## Searching crystals of three elements for a wanted longitudinal speed of sound

Which of these 12 crystals of three elements has a longitudinal speed of sound of 4.760 km/s, within 0.100 km/s? We calculate the longitudinal speed of sound for one candidate at a time, using PBE in the unnamed code.

Each candidate's volume per atom is known from earlier calculations, as shown in this table:

```
candidate         structure  volume per atom (Å³)
La2MgZn              P4/mmm                28.762
SrMn2O4              I4_1/a                12.702
Ge4SeS7                 R3m                20.652
YTlO3                   R32                15.040
LaAl3Pd                I4mm                20.654
NbAlCo2              P4/mmm                12.882
Sc3GaN4                R-3m                11.040
SrRuO3     cubic perovskite                12.448
BaTiO3     cubic perovskite                12.986
Mg3Zn3N4               P2/m                12.416
Sn2AsP               P4/mmm                23.219
Sc2ZnO4              spinel                12.174
```

For crystals of three elements, a larger volume per atom mostly goes with a lower longitudinal speed of sound, as earlier results show. That helps us decide which candidate to try.

The first candidate is SrMn2O4, which gives 5.733 km/s. To bring the value down, we go to a crystal with a larger volume per atom: YTlO3, at 15.040 Å³. This gives 4.801 km/s. This crystal meets the target of 4.760 km/s, so no more candidates need to be checked. In total the search took two runs.